# Ge2Bi2Se5 (single layer): finding the biaxial strain in its plane for a given film height

Find the biaxial strain in its plane that brings the film height of Ge2Bi2Se5 (single layer) to 13.504 Å within 0.010 Å. Calculations use PBEsol in GPAW. The available settings are -0.5, 0, +0.5 and +1 %. Runs cannot be performed anywhere else.

At 0 % the result is 13.438 Å. Since the result falls short of the target and one run gives no direction, we next try +1 % and obtain 13.310 Å. A straight line through the last two runs reaches the target at about −0.52 %. The nearest available setting is −0.5 %, which gives 13.503 Å. That lies within the tolerance, and the search is complete after three runs.